This entry tracks the search for the pressure that brings the minimum direct gap of AlGa3B2N6 (Cm) to 2.84 eV, within 0.01 eV, using PBEsol calculations in VASP. The available runs cover 0, 2.5, 5 and 10 GPa, and nothing in between or beyond.

The search begins at 2.5 GPa, with a result of 2.80 eV. Too low so far. To see which way the value moves, we add a run at 5 GPa, which gives 2.84 eV. That result is within the tolerance, which ends the search.